Density of PtSi (Pnma) as a function of biaxial strain in the (001) plane

The biaxial strain in the (001) plane at which the density of PtSi (Pnma) reaches 12.16 g/cm³, within 0.02 g/cm³, is sought by calculations with PBE in GPAW. Runs are possible only at the following settings: -1.2, 0, +1.2 and +2.4 %.

The initial calculation is performed at 0 % and yields 12.02 g/cm³. Because stretching a crystal usually lowers its density, and the value so far is too low, the search was moved to −1.2 %. A value of 12.17 g/cm³ was found. This lies within the tolerance of the target, and the search is stopped here. For exactly 12.16 g/cm³, interpolation between the runs indicates a setting of about −1.12 %.